We want to find the biaxial strain in the (100) plane at which Ti4Al3Mo (Cm) has a mean nearest-neighbour distance of 2.6929 Å, allowing a tolerance of 0.0010 Å. The calculations use PET-OMAD-S in UPET 0.3.1. The calculations are restricted to the following settings: -3, -2, -1 and 0 %.

The initial setting is 0 %, and it gives 2.6993 Å. Because stretching a crystal usually moves its atoms apart, a result that is too high tells us which side of the range to try next. We therefore choose -1 % and obtain 2.6928 Å. The search is therefore complete after two runs.